Calculations with MACE-MPA-0+D3(BJ), run in MACE, are used here to find the share of O replaced by N that brings the lattice parameter b of Si2GeO6 (C2) to 4.893 Å within 0.003 Å. The calculations can only be run at a fixed set of settings: 0, 2.78, 4.17 and 16.67 %.

A first calculation is made at 4.17 %. It returns 4.900 Å. The value is above the target. With a single point the direction is unclear, so the next run is at 0 %, giving 4.880 Å. The last two points, joined by a straight line, suggest about 2.7 %. Taking the nearest setting, 2.78 %, the result is 4.893 Å. That meets the target within the tolerance, so no further runs are needed.

For reference, the following table collects each run from the account above, in the order it was done.

| share replaced (%) | b (Å) |
|---|---|
| 4.17 | 4.900 |
| 0 | 4.880 |
| 2.78 | 4.893 |